Here's a search for the share of Ru replaced by Rh at which Ru (fcc) has a bulk modulus of 297 GPa (tolerance 2 GPa). All runs are r2SCAN, done in the unnamed plane-wave code. The calculations can only be done at 0, 25, 50, 75 and 100 %. Any answer has to come from that set.

The first setting tried is 25 %, which gives 323 GPa.

That's too high, and from one run there's no telling which way to go, so the second run is at 0 %. It gives 333 GPa.

A straight line through the last two runs hits the target at about 90 %. The nearest setting available is 100 %, which gives 283 GPa.

A straight-line fit to the last two runs points to about 72 %. The nearest setting is 75 %, with a result of 297 GPa.

This one is inside the tolerance, which ends the search.